Calculations with PBE+D3(BJ) in CP2K were used to establish the strain along [100] under uniaxial stress at which In2SiGeO7 (Cm) attained a minimum direct gap of 2.451 eV, with a tolerance of 0.007 eV. All crystal structures had been relaxed with PBEsol before these calculations. The grid of settings comprised -1.5, -0.75, 0, +0.75 and +1.5 % only.

The search began at 0 %, where the value was 2.480 eV. A second run was needed to determine the direction, because the value was too high. At +1.5 % it gave 2.417 eV. The straight line through the previous two runs crossed the target at about +0.69 %. At +0.75 %, the setting nearest to this, the value was 2.446 eV. The result met the target of 2.451 eV within the tolerance, so no further runs were made.

For reference, the runs were collected in the table below, arranged in the sequence in which they were made.

| strain (%) | minimum direct gap (eV) |
|---|---|
| 0 | 2.480 |
| 1.5 | 2.417 |
| 0.75 | 2.446 |